# Matching a required density within a set of crystals of space group R-3m

Among 14 crystals of space group R-3m, a crystal with a density of 6.210 g/cm³, within 0.200 g/cm³, was sought. Candidates were calculated one after another using MACE-MPA-0 in MACE. The candidates and their known mean atomic mass were as follows.

| candidate | mean atomic mass (u) |
|---|---|
| Mo3Sb2 | 106.3 |
| CsS2O6 | 32.6 |
| MnCu6O8 | 37.6 |
| Al2CuB6 | 20.3 |
| Li6AgBiO6 | 32.5 |
| Pb5TeSe2S2 | 138.6 |
| TaVGe2 | 94.3 |
| BiSb3 | 143.6 |
| LiPrTl2 | 139.2 |
| CoNiSi2Ge2 | 53.2 |
| CrAuO2 | 70.2 |
| Na4Tl2SeC | 74.0 |
| CoRh | 80.9 |
| Ti4FeCuIr2 | 86.9 |

For crystals of space group R-3m, earlier results indicated that density mostly rose with mean atomic mass, with a higher mean atomic mass giving a higher density. Candidates were chosen accordingly. CsS2O6 was calculated first and gave 4.647 g/cm³. The result was below the target, so the next candidate had a higher mean atomic mass. This was CrAuO2 (70.2 u), which gave 9.147 g/cm³. The last two results, joined by a straight line, suggested a mean atomic mass of about 45.7 u. The next run was therefore for CoNiSi2Ge2, at 53.2 u, and gave 6.166 g/cm³. This crystal was within the tolerance of the target, and the search ended after three runs.